Task for SiSn (rock salt): tune the share of Sn replaced by Ge until the density hits 5.415 g/cm³, within 0.040 g/cm³. All runs use PBE in VASP 6.6.1. The only settings we can calculate are 0, 25, 50, 75 and 100 %.

The run at 25 % gives 5.211 g/cm³. The result lies below the target. To find out which way to go, we run at 0 % and get 5.404 g/cm³. This meets the target of 5.415 g/cm³, so no further runs are needed.